This search determined the biaxial strain in the (110) plane at which the density of CoNi3Cu8 (Pm-3m) equalled 7.588 g/cm³ within 0.009 g/cm³, using SevenNet-l3i5 in SevenNet 0.13.0. The available settings were limited to -3.6, -2.4, -1.2 and 0 %, and no runs were made at other values.

The search began at 0 %, where the calculation gave 7.558 g/cm³.

-2.4 % was tried next and gave 7.652 g/cm³. It had been chosen because the value was too low and because stretching a crystal usually lowers its density.

The straight line through the two most recent results crossed the target near -0.8 %. At -1.2 %, the nearest available setting, the result was 7.586 g/cm³.

This lay within the tolerance, and no further settings were tried.